**Heat capacity at 300 K across crystals that contain zinc**

Among 13 crystals that contain zinc, I searched for one with a heat capacity at 300 K of 22.9 J/(K·mol of atoms), within 0.1 J/(K·mol of atoms). The calculations used PBEsol in VASP, one candidate per run.

I looked up the volume per atom for each candidate in earlier calculations. The table below lists them.

```
candidate           volume per atom (Å³)
ZnGeP2 (I-42d)                      19.7
CdZnS2 (P3m1)                       21.9
ZnHg3Te4 (P-43m)                    32.8
ZnHg3Se4 (P-43m)                    27.2
MgZn3Se4 (Cm)                       23.4
ZnBe2Cu3 (P-3m1)                    10.5
MgZn2Se3 (P3m1)                     23.6
ZnPdF6 (R-3)                        12.2
MgZn2O3 (P3m1)                      11.9
ZnCd2HgSe4 (P-4m2)                  26.9
Zn4SeS3 (P-43m)                     20.0
Zn3CdTe4 (P-43m)                    29.5
MgZn2S3 (P3m1)                      20.3
```

Earlier results for crystals that contain zinc show that those with a larger volume per atom mostly have a higher heat capacity at 300 K. I used that to choose among the candidates.

ZnHg3Se4 came first. Its heat capacity at 300 K is 24.2 J/(K·mol of atoms). Too high, so I picked MgZn2S3, whose volume per atom is smaller at 20.3 Å³. Its result is 22.4 J/(K·mol of atoms). A straight line through the last two points suggests a volume per atom of about 22.2 Å³. So I took CdZnS2, at 21.9 Å³, the closest remaining match. That gives 22.9 J/(K·mol of atoms). This is the one. The search among the crystals stops here.